Minimum direct gap of NaS (P6_3/mmc) as a function of pressure

Sought: the pressure that gives NaS (P6_3/mmc) a minimum direct gap of 1.186 eV, within 0.007 eV. All runs were made with PBEsol in FLEUR. The structures used here were obtained beforehand by relaxation with PBE. No settings other than 0, 2, 4 and 6 GPa were considered in the calculations.

The search is started at 0 GPa, where 1.122 eV is obtained. A value that was too low was obtained in the first run, which used one of the two extreme settings. The remaining candidates all lay on one side, and 4 GPa was taken next. The result was 1.224 eV. By a linear estimate from the last two runs, the target lies at about 2.5 GPa. The run is made at the nearest available setting, 2 GPa, and gives 1.181 eV. The target 1.186 eV is thereby reached within the tolerance, and no further runs were made.

The runs are summarized in the following table in the order in which they were made.

```json
[
  {"pressure (GPa)": 0, "minimum direct gap (eV)": 1.122},
  {"pressure (GPa)": 4, "minimum direct gap (eV)": 1.224},
  {"pressure (GPa)": 2, "minimum direct gap (eV)": 1.181}
]
```